Screening of films with (11-20) faces that contain oxygen by electron affinity

This entry records a search among 12 films with (11-20) faces that contain oxygen for one with an electron affinity of 5.93 eV, to within 0.10 eV. Candidates are calculated one after another using LDA in SIESTA. All calculations start from geometries relaxed with PBE. Earlier calculations provide the band gap for every candidate, as given in the following table.

```
candidate,crystal structure,film,band gap (eV)
ZnGeO3(11-20),R-3,5.0 Å,1.89
MgO(11-20),P6_3/mmc,7.0 Å,3.10
HfAl2PbO6(11-20),P-3m1,5.2 Å,1.99
MgGaInO4(11-20),R3m,8.5 Å,1.54
Li2NbBiO6(11-20),R-3,5.3 Å,0.94
LiNbO3(11-20),R3c,5.2 Å,3.42
LiTaO3(11-20),R3c,10.4 Å,3.27
KCaCO3F(11-20),P-6m2,10.3 Å,4.10
Y2Al2SO5(11-20),–,"11 Å, S at the surface",3.02
YAlO3(11-20),–,"11 Å, O at the surface",3.95
InGaZnO4(11-20),R3m,6.7 Å,1.52
ScInO3(11-20),R3c,5.5 Å,1.85
```

Among films with (11-20) faces that contain oxygen, a larger band gap has in earlier results mostly gone with a smaller electron affinity, and the selection is made accordingly.

For ZnGeO3(11-20), the first candidate, the calculation gave 5.48 eV. As the value is too low, the search moved to a smaller band gap, choosing MgGaInO4(11-20) (1.54 eV). The calculation gave 4.66 eV. The rule of thumb did not hold for MgGaInO4(11-20), whose result lies further from the target. The band gap alone is not decisive, so the search proceeds. As the value is too low, the search moved to a smaller band gap, choosing Li2NbBiO6(11-20) (0.94 eV). The calculation gave 5.98 eV. This identifies the crystal in question, and no further candidates were examined.